This section determines the pressure that brings the minimum direct gap of SrS (rock salt) to 2.86 eV, to within 0.01 eV, using PBE as implemented in GPAW. Calculations are available only at the settings 0, 1.5, 3 and 4.5 GPa.

The first run, at 1.5 GPa, gives 2.96 eV. The value is above the target, and one result alone does not indicate the direction to go. A second run at 0 GPa gives 3.01 eV. From the last two runs, a linear estimate puts the target at roughly 4.5 GPa. At 4.5 GPa, the nearest setting available, the result is 2.85 eV. The result falls within the tolerance, which ends the search after three runs.